# Searching crystals that contain strontium for a given refractive index

We seek, among 14 crystals that contain strontium, one with a refractive index of 1.99 (tolerance 0.03). Candidates are calculated one by one with PBEsol in the unnamed code. We begin with the minimum direct gap of each candidate, known from earlier calculations.

```json
[
  {"candidate": "CsSrI3 (cubic perovskite)", "minimum direct gap (eV)": 3.83},
  {"candidate": "Sr3PbO4 (Pm-3m)", "minimum direct gap (eV)": 1.47},
  {"candidate": "SrHf2PbO6 (Imm2)", "minimum direct gap (eV)": 3.58},
  {"candidate": "SrCl2 (Pnnm)", "minimum direct gap (eV)": 5.26},
  {"candidate": "SrSiO3 (cubic perovskite)", "minimum direct gap (eV)": 3.68},
  {"candidate": "SrTiO3 (Amm2)", "minimum direct gap (eV)": 2.31},
  {"candidate": "SrSnO3 (R-3c)", "minimum direct gap (eV)": 2.12},
  {"candidate": "SrHfO3 (R-3)", "minimum direct gap (eV)": 4.63},
  {"candidate": "SrTiO3 (R-3)", "minimum direct gap (eV)": 3.73},
  {"candidate": "SrPtTeO6 (P312)", "minimum direct gap (eV)": 2.40},
  {"candidate": "SrZnO2 (Cmcm)", "minimum direct gap (eV)": 2.12},
  {"candidate": "Sr2TiO4 (I4/mmm)", "minimum direct gap (eV)": 2.14},
  {"candidate": "Sr2SiGeO6 (Fm-3m)", "minimum direct gap (eV)": 1.35},
  {"candidate": "Sr3Ta2O8 (R-3m)", "minimum direct gap (eV)": 4.16}
]
```

In earlier results for crystals that contain strontium, the minimum direct gap and refractive index mostly move in opposite directions, a larger minimum direct gap going with a lower refractive index. This shapes the choice.

1. We begin with SrPtTeO6, which gives 2.12.
2. Too high. We therefore take SrHf2PbO6, whose minimum direct gap is larger (3.58 eV), and obtain 2.33.
3. The result for SrHf2PbO6 moved away from the target, against the rule of thumb, so the minimum direct gap is not all that counts. The search continues. Since the value exceeds the target, we choose a larger minimum direct gap: SrCl2 (5.26 eV), which gives 1.63.
4. A linear estimate from the last two results gives a minimum direct gap of roughly 4.40 eV. The closest remaining candidate is SrHfO3, at 4.63 eV, which gives 1.98.

That matches the target within the tolerance, and the search is complete after four runs.